### Screening of crystals with the zinc-blende structure by bulk modulus

Which of 10 crystals with the zinc-blende structure has a bulk modulus of 124 GPa, within 4 GPa? The bulk modulus is calculated with SevenNet-l3i5 in SevenNet, one candidate at a time.

For reference, the mean nearest-neighbour distance of each candidate, known from previous calculations, is tabulated here.

| candidate | mean nearest-neighbour distance (Å) |
|---|---|
| MnSe | 2.5730 |
| HfC | 2.1836 |
| GaSb | 2.6704 |
| AlP | 2.3816 |
| InP | 2.5785 |
| TiC | 2.0490 |
| BP | 1.9682 |
| GaP | 2.3839 |
| InN | 2.1906 |
| BeSe | 2.2443 |

Among crystals with the zinc-blende structure, earlier results indicate that a larger mean nearest-neighbour distance mostly goes with a lower bulk modulus. The choice of candidates was guided by this.

The search begins with BP, which gives 138 GPa. To bring the value down, TiC is calculated (mean nearest-neighbour distance 2.0490 Å, larger): 172 GPa. Departure from the rule of thumb at TiC: the result moved away from the target. More than the mean nearest-neighbour distance is involved. The search is continued. Since the result is too high, BeSe follows, its mean nearest-neighbour distance being larger at 2.2443 Å. It gives 79 GPa. A straight line through the last two results puts the target at a mean nearest-neighbour distance of about 2.1498 Å. Of those left, HfC comes nearest (2.1836 Å) and gives 156 GPa. From a straight line through the latest two points, a mean nearest-neighbour distance of about 2.2088 Å is expected. InN (2.1906 Å) is calculated next: 126 GPa. This result meets the target of 124 GPa, so the crystal sought has been found, after five runs.